Our question: among 12 crystals that contain antimony, which one has a Debye temperature of 260 K, to within 7 K? Each candidate is calculated separately with PET-OMat-S in UPET.

Before we start, it helps to look at the mean nearest-neighbour distance of each candidate, which is known from earlier calculations.

| candidate | mean nearest-neighbour distance (Å) |
|---|---|
| B5Sb3As2 (Imm2) | 2.154 |
| GaIn4Sb2P3 (Imm2) | 2.630 |
| Al2SbAs (Pmn2_1) | 2.532 |
| Al4SbAs2P (Amm2) | 2.464 |
| AlIn4Sb5 (Cm) | 2.803 |
| Al5Sb3As2 (I-4m2) | 2.587 |
| Cs4Sb3As3 (Cm) | 3.074 |
| Al3Ga2Sb4P (R3m) | 2.593 |
| AlGaIn2Sb2As2 (Pmm2) | 2.620 |
| Al2Ga2SbAs2P (Ama2) | 2.475 |
| Ga6SbP5 (P3m1) | 2.407 |
| MnFeSb (P-62m) | 2.586 |

Earlier results tell us something helpful about crystals that contain antimony: those with a larger mean nearest-neighbour distance mostly have a lower Debye temperature. We let this guide the search.

We start with AlGaIn2Sb2As2. The calculation gives 242 K. The result is below the target. Following the rule of thumb, we move to a smaller mean nearest-neighbour distance and choose Al5Sb3As2 (2.587 Å), which gives 311 K. To bring the value down toward the target, we try Al3Ga2Sb4P, with a larger mean nearest-neighbour distance of 2.593 Å. The result is 287 K. The search is now finished, and it has not found the crystal we were after. From the rule behind the search and the values computed so far, the mean nearest-neighbour distance should fall between 2.593 Å and 2.620 Å. Checking the remaining candidates shows that none of them is in this range. The nearest result came from AlGaIn2Sb2As2, at 242 K.